We search 12 films with (110) faces for a surface energy of 0.9 J/m². The tolerance is 0.1 J/m². Candidates are calculated one at a time with PET-OMat-S in UPET. Previous calculations already give one property for each candidate. That property is the mean nearest-neighbour distance. The table shows it.

<table>
<tr><th>candidate</th><th>crystal structure</th><th>film</th><th>mean nearest-neighbour distance (Å)</th></tr>
<tr><td>Co2As2O7(110)</td><td>C2/m</td><td>5.0 Å</td><td>1.7776</td></tr>
<tr><td>Sr2SeS(110)</td><td>P4/mmm</td><td>12.4 Å</td><td>3.0353</td></tr>
<tr><td>InAs(110)</td><td>zinc blende</td><td>12.9 Å</td><td>2.6635</td></tr>
<tr><td>HfTiN2(110)</td><td>P4/mmm</td><td>6.6 Å</td><td>2.1545</td></tr>
<tr><td>VAlCo2(110)</td><td>Heusler</td><td>6.0 Å</td><td>2.4175</td></tr>
<tr><td>Al3InCu2(110)</td><td>Fmm2</td><td>4.3 Å</td><td>2.5348</td></tr>
<tr><td>Al5Ni4Pt(110)</td><td>P4/mmm</td><td>6.1 Å</td><td>2.4824</td></tr>
<tr><td>AlN(110)</td><td>zinc blende</td><td>6.2 Å</td><td>1.8332</td></tr>
<tr><td>Mn2GaCo(110)</td><td>F-43m</td><td>6.0 Å</td><td>2.4447</td></tr>
<tr><td>TiCo(110)</td><td>CsCl type</td><td>8.4 Å</td><td>2.4746</td></tr>
<tr><td>Al2Pd3(110)</td><td>I4/mmm</td><td>4.4 Å</td><td>2.5181</td></tr>
<tr><td>AlGaNiPd(110)</td><td>P4mm</td><td>6.2 Å</td><td>2.5148</td></tr>
</table>

Among films with (110) faces, a larger mean nearest-neighbour distance mostly goes with a lower surface energy. Earlier results show this. It guides which candidate to try next. We start with InAs(110). The result is 0.4 J/m². The last result is too low. So the next candidate has a smaller mean nearest-neighbour distance: VAlCo2(110), at 2.4175 Å. It gives 2.2 J/m². Drawing a straight line through the last two results gives about 2.5952 Å for the mean nearest-neighbour distance. Of those left, Al3InCu2(110) (2.5348 Å) is nearest: 0.9 J/m². The target was 0.9 J/m². This crystal meets it, so the search stops here.